The aim is to find the share of Te replaced by S at which ZnCd2Te3 (C2) has a formation energy of -0.483 eV/atom, within 0.020 eV/atom. Method: PBEsol in the unnamed code. Calculations can be done at 0, 16.7, 50, 83.3 and 100 % and at no other setting.

The first run, at 16.7 %, gives -0.419 eV/atom. The value is above the target. With one run the direction is unknown, so a second run follows at 83.3 %. It gives -0.625 eV/atom. A straight line through the two latest runs points to about 37 %. The run at 50 %, closest to it, gives -0.496 eV/atom. This meets the target of -0.483 eV/atom: 50 % gives -0.496 eV/atom.